**Finding the strain along [100] under uniaxial stress that gives Ba2SrTi3O9 (Cmmm) a chosen uniaxial stress**

This part searches for a value of the strain along [100] under uniaxial stress that brings the uniaxial stress of Ba2SrTi3O9 (Cmmm) to 5.628 GPa. Results within 0.600 GPa count as a match. The method is SevenNet-l3i5, and the program is SevenNet. The calculations can only be done at -2.4, -1.2, +1.2 and +2.4 %.

The search begins at +1.2 %. Here the result is 2.966 GPa. So far the result is too low. Since more stretching needs more tensile stress, the next setting should be +2.4 %. The run with +2.4 % gives 5.815 GPa. This value is close enough to 5.628 GPa. No further runs are needed.